Finding the pressure that gives In (I4/mmm) a chosen basal-plane Drude plasma energy

The question is which pressure gives In (I4/mmm) a basal-plane Drude plasma energy of 11.138 eV, with a tolerance of 0.020 eV. Runs with PBEsol in the unnamed plane-wave code settle it. The calculations cover only the settings 0, 0.5, 1 and 1.5 GPa.

The first run, at 0 GPa, gives 10.901 eV.

The search begins at one end of the available settings. The result lies below the target, which points the search inward. The run with 0.5 GPa follows and gives 11.011 eV.

A straight line through the two latest runs meets the target near 1.08 GPa. The closest setting on offer is 1 GPa. It returns 11.133 eV.

This lies within the tolerance, and the search ends after three runs.

The table below collects the runs just described and keeps the order in which they were carried out.

```
pressure (GPa),basal-plane Drude plasma energy (eV)
0,10.901
0.5,11.011
1,11.133
```